Which of these 10 crystals of space group R3 has a lattice parameter a of 5.57 Å, within 0.05 Å? The lattice parameter a is calculated with revPBE in SIESTA, one candidate at a time.

The table below gives the known mean atomic mass for each candidate.

| candidate | mean atomic mass (u) |
|---|---|
| LuGa3O6 | 48.0 |
| AlGa3O6 | 33.2 |
| Ga2InP3 | 57.9 |
| AlGa2InO6 | 37.7 |
| KLiTa2O6 | 50.4 |
| NaLiTaNbO6 | 40.0 |
| Na2TaNbO6 | 41.6 |
| Ni4Si3Ge | 49.0 |
| Co3IrSi4 | 60.2 |
| Ga3InO6 | 42.0 |

The choice here is guided by earlier results for crystals of space group R3, where a higher mean atomic mass has mostly come with a larger lattice parameter a.

1. The first crystal calculated is Co3IrSi4. Its lattice parameter a is 6.43 Å.
2. Since the result is above the target, a crystal with a lower mean atomic mass comes next. Ni4Si3Ge, at 49.0 u, gives 6.47 Å.
3. The result for Ni4Si3Ge moved away from the target, against the rule of thumb, so the mean atomic mass is not all that counts. The search goes on. To bring the value down, a crystal with a lower mean atomic mass is needed. AlGa2InO6, with a mean atomic mass of 37.7 u, gives 5.20 Å.
4. The last two results, joined by a straight line, suggest a mean atomic mass of about 41.0 u. Next is therefore Na2TaNbO6, at 41.6 u, the nearest remaining candidate, giving 5.60 Å.

The result falls within the tolerance, so this crystal is the answer and no more candidates need checking.